**Locating a desired value of ionisation energy among films with (11-20) faces**

Which of 11 films with (11-20) faces comes to an ionisation energy of 8.52 eV, within 0.06 eV, was determined through successive HSE06 calculations in VASP, one candidate per run. The atomic positions and cell shapes had been optimized beforehand with r2SCAN.

The band gap of each candidate is known from earlier calculations and is listed in the following table.

```
candidate          crystal structure              film  band gap (eV)
CdHgTeS(11-20)                  P3m1             8.7 Å          1.883
Ga2BAs3(11-20)                  P3m1             7.7 Å          1.431
Si(11-20)                        R-3  11.7 Å, H-capped          1.155
LiSbO3(11-20)                    R-3            10.4 Å          3.935
ScAl3N4(11-20)                  P3m1             6.4 Å          3.673
Al3GaBiAs3(11-20)                R3m             8.3 Å          1.361
In5Sb3As2(11-20)                 R3m             6.7 Å          0.862
In2AsP(11-20)                    R3m             6.3 Å          1.144
NaYbS2(11-20)                   R-3m             5.8 Å          2.808
MgCdAsCl(11-20)                 P3m1             4.4 Å          2.139
ZnCdO2(11-20)                    R3m             6.9 Å          2.203
```

The choice was guided by earlier results for films with (11-20) faces, in which a larger band gap usually accompanied a higher ionisation energy.

The initial candidate, ScAl3N4(11-20), has a calculated ionisation energy of 5.78 eV. Since the value falls short of the target, the next candidate is LiSbO3(11-20), whose band gap is larger at 3.935 eV. Its result is 8.54 eV. This crystal is therefore the one that was sought, and the search ended there.